Task: find the biaxial strain in the (111) plane at which the density of AlN (zinc blende) reaches 3.302 g/cm³, within 0.010 g/cm³. Calculations with PBE in VASP 6.6.1 answer this. The available settings are limited to -2, -1, 0, +1 and +2 %. No other values can be run.

The search begins at −1 %, with a result of 3.247 g/cm³. The value is too low. Since stretching a crystal usually lowers its density, the next run uses −2 %, which gives 3.302 g/cm³. That meets the target within the tolerance. The search stops here after two runs.